Which of 14 crystals that contain oxygen has a refractive index of 1.537, within 0.030? The refractive index is calculated with LDA in VASP 6.6.1 for one candidate at a time.

For each candidate, the minimum direct gap is known from earlier calculations and is given below.

| candidate | minimum direct gap (eV) |
|---|---|
| BPO4 (P3_121) | 7.360 |
| Sc2AlGaO6 (P-6m2) | 3.524 |
| LiTaO2 (P6_3/mmc) | 1.915 |
| LaYO3 (P-3m1) | 3.652 |
| SiO2 (P4_12_12) | 5.505 |
| TiO2 (Fd-3m) | 3.304 |
| Rb2CdSe2O6 (R-3m) | 4.122 |
| In2O3 (R-3c) | 1.309 |
| Sr2TiSnO6 (I4/m) | 3.212 |
| BaSrZrTiO6 (Pmm2) | 2.473 |
| SiO2 (P4_32_12) | 5.505 |
| KLaO2 (R-3m) | 3.579 |
| La2YAlO6 (R-3) | 4.318 |
| Na3ClO (Pm-3m) | 2.162 |

Among crystals that contain oxygen, a larger minimum direct gap mostly goes with a smaller value of refractive index, according to earlier results. The search makes use of this.

1. For Sc2AlGaO6, the first candidate, the calculation gives 2.069.
2. Because the result is too high, SiO2 (P4_12_12) is calculated next. Its minimum direct gap of 5.505 eV is larger, and it yields 1.521.

With this result the search for a crystal matching 1.537 is complete.